Tuning the mean nearest-neighbour distance of WMoSe2S2 (P-6m2) by biaxial strain in the (0001) plane

Calculations with rev-vdW-DF2, done in Quantum ESPRESSO 7.5, are used to find the biaxial strain in the (0001) plane at which the mean nearest-neighbour distance of WMoSe2S2 (P-6m2) comes to 2.477 Å, within a tolerance of 0.001 Å. For reference, the available settings are -3.6, -2.4, -1.2 and 0 %, and no others.

Starting at -3.6 %, the calculation gives 2.456 Å. It is known that stretching a crystal usually moves its atoms apart. With the current value too low, the next setting to try is -1.2 %, which yields 2.469 Å. A straight line through the last two runs reaches the target at about +0.3 %. The nearest available setting is 0 %, which gives 2.477 Å. The value is now close enough to 2.477 Å, and the search ends after three runs.